## Target mean nearest-neighbour distance among crystals of space group P4/mmm

We screen 10 crystals of space group P4/mmm for a mean nearest-neighbour distance of 2.049 Å, within 0.007 Å, calculating one candidate after another with LDA in VASP. For all candidates, the mean atomic mass is known beforehand:

```
candidate	mean atomic mass (u)
La2ScAlO6	44.6
Ba2TaAlO6	57.9
ZnCr6GeC2	47.4
BaMnSO2	51.3
TiAl2BiO6	40.7
SrMnSO2	41.3
NbMo	94.4
TiAlN2	25.7
CaMnSO2	31.8
ScSn2BiO6	58.7
```

The choice is guided by earlier results for crystals of space group P4/mmm: where the mean atomic mass is higher, the mean nearest-neighbour distance is mostly larger as well. First, SrMnSO2 is calculated: 2.155 Å. This is too high, so a crystal with a lower mean atomic mass is next: CaMnSO2, at 31.8 u. It gives 2.098 Å. Since the value exceeds the target, TiAlN2 follows, with a lower mean atomic mass (25.7 u) and a result of 2.047 Å. The result meets the target of 2.049 Å within tolerance, and the search ends with this crystal after three runs.